# A search over crystals that contain manganese for a set maximum atomic spin moment

The task is to find, among 10 crystals that contain manganese, a crystal whose maximum atomic spin moment is 2.023 μB. A deviation of 0.060 μB is allowed. The calculations use optB86b-vdW in VASP, one crystal after another.

The table lists the mean nearest-neighbour distance for each candidate. These values come from earlier calculations.

```
candidate      structure  mean nearest-neighbour distance (Å)
MnCo5Pt2          I4/mmm                                2.572
MnCuSb      half-Heusler                                2.612
Mn3GaCo3Pb          P4mm                                2.512
Mn3CdTe4           P-3m1                                2.877
Mn3GaCo3Sn          P4mm                                2.479
Mn3GaCo3Ge          P4mm                                2.450
MnCo           CsCl type                                2.447
MnNiPdPt            Pmmm                                2.652
Mn3GaCo3Si          P4mm                                2.409
MnPtSb      half-Heusler                                2.680
```

What do earlier results tell us? For crystals that contain manganese, the maximum atomic spin moment is mostly larger when the mean nearest-neighbour distance is larger. We pick candidates with this in mind. The first candidate is MnNiPdPt. Its maximum atomic spin moment comes out as 3.552 μB. Too high. We move to a smaller mean nearest-neighbour distance and choose Mn3GaCo3Si (2.409 Å). This gives 2.050 μB. This crystal meets the target of 2.023 μB. We stop after two runs.